Search among crystals of space group Pmm2 for a given minimum direct gap

Among 10 crystals of space group Pmm2, one with a minimum direct gap of 2.5 eV, within 0.1 eV, is sought. Each candidate gets its own TASK calculation in GPAW 26.7.0. Before these runs, all structures were relaxed using PBE.

For guidance, the known mean atomic mass of all candidates:

| candidate | mean atomic mass (u) |
|---|---|
| CaCdAsI | 88.58 |
| Al3InSb4 | 85.35 |
| CaMgAsI | 66.55 |
| BaSrZrTiO6 | 46.00 |
| Zn2Hg2Te3Se | 124.21 |
| CaZnAsI | 76.82 |
| Cd2Hg2Te3Se | 135.97 |
| Pb2SeS | 131.36 |
| BC2N | 12.21 |
| GaInSbP | 84.32 |

Earlier results for crystals of space group Pmm2 show that those with a higher mean atomic mass mostly have a smaller minimum direct gap. This guides the choice. First candidate: BaSrZrTiO6, with a minimum direct gap of 3.4 eV. Since the value is too high, CaZnAsI is tried next for its higher mean atomic mass of 76.82 u. It gives 2.9 eV. A linear estimate from the last two results points to a mean atomic mass near 101.48 u. The closest remaining candidate is CaCdAsI, at 88.58 u, which gives 2.5 eV. That matches the target of 2.5 eV within the tolerance. Search done after three runs.